Question: what strain along [0001] under uniaxial stress gives TiTa3Co8 (P3m1) a uniaxial stress of -6.0 GPa, within 0.6 GPa? Runs at several settings with PBEsol in SIESTA answer it. Possible runs are restricted to the settings -1.5, -0.75, +0.75 and +1.5 %.

We start at -0.75 % and obtain -3.0 GPa. So far the result is too high. From physics we know that more stretching needs more tensile stress. Following that, the next run is at -1.5 %, which gives -5.9 GPa. That is within tolerance: -1.5 % gives -5.9 GPa, after two runs in all.